The task is to find, among 14 crystals that contain niobium, one with a mean nearest-neighbour distance of 2.66 Å ± 0.03 Å. Candidates are calculated one by one with LAK in VASP. The candidates and their known mean atomic mass are as follows:

```
candidate           structure  mean atomic mass (u)
NbAl                  WC type                  59.9
TiNbGe2                  Cmmm                  71.5
NbN                 NiAs type                  53.5
Ti4NbRuC3N3                Pm                  38.6
Nb2CN                  P4/mmm                  53.0
Ba2NbO4                I4/mmm                  61.7
NbAlO4                   C2/m                  30.6
LiNbO3                    R3c                  29.6
Ba2ScNbO6               Fm-3m                  50.9
Ba2NbSnO6              P4/mmm                  58.2
HfTa2NbC4                 R3m                  85.2
TaNbCN                    R3m                  75.0
AgNbO3       cubic perovskite                  49.8
HfTi3NbN5                I4mm                  48.5
```

In crystals that contain niobium, mean atomic mass and mean nearest-neighbour distance mostly rise together, according to earlier results. So a higher mean atomic mass points to a larger mean nearest-neighbour distance. This guides the choice.

Ba2ScNbO6 goes first and gives 2.23 Å. That is too low. The next candidate has a higher mean atomic mass. It is TiNbGe2, at 71.5 u, and it gives 2.64 Å. This is the crystal that was sought. The search ends.